For 11 crystals of space group F222 that contain germanium I look for a longitudinal speed of sound of 6.9 km/s, allowing 0.1 km/s. The longitudinal speed of sound is calculated in UPET with PET-MAD-S 1.6, one candidate after another. For each candidate, the table gives its volume per atom from earlier calculations.

| candidate | volume per atom (Å³) |
|---|---|
| TiNbSi2Ge2 | 15.12 |
| HfTiSi2Ge2 | 15.94 |
| TaNbGe4 | 16.06 |
| TiWSi2Ge2 | 14.45 |
| ZrNbGe4 | 17.11 |
| TiMoSi2Ge2 | 14.36 |
| ZrTiSi2Ge2 | 16.27 |
| HfNbGe4 | 16.77 |
| TiNbGe4 | 15.94 |
| TiTaSi2Ge2 | 14.99 |
| TiVSi2Ge2 | 14.09 |

Earlier results for crystals of space group F222 that contain germanium show that those with a larger volume per atom mostly have a lower longitudinal speed of sound, and I use this to guide the choice. ZrNbGe4 comes first and gives 5.6 km/s. Since the result lies below the target, I choose a candidate with a smaller volume per atom. It is TiTaSi2Ge2 (14.99 Å³), and the result is 6.0 km/s. The result stays under the target, so the next candidate should have a smaller volume per atom. For TiMoSi2Ge2, with 14.36 Å³, I get 6.9 km/s. The search is complete after three runs, since this is the crystal sought.